We ask what thickness of a film with (110) faces brings the mean nearest-neighbour distance of HfPtGe (half-Heusler) to 2.560 Å, allowing a deviation of 0.002 Å. The answer is sought through calculations with PET-MAD-S 1.6 in UPET 0.3.1. Runs are possible at no settings other than 4.3, 6.5, 8.6 and 10.8 Å, so the question can be answered only to within the spacing of this set.

We begin at 8.6 Å, where the calculation gives 2.602 Å. As the result is too high and one run is not enough to tell the direction, we try 10.8 Å next, which gives 2.607 Å. This moved away from the target, so we turn to the other side and try 6.5 Å, which gives 2.600 Å. Since the last step moved towards the target without reaching it, the setting is carried on to 4.3 Å, which yields 2.560 Å. This meets the target 2.560 Å within the tolerance, which concludes the search after four runs.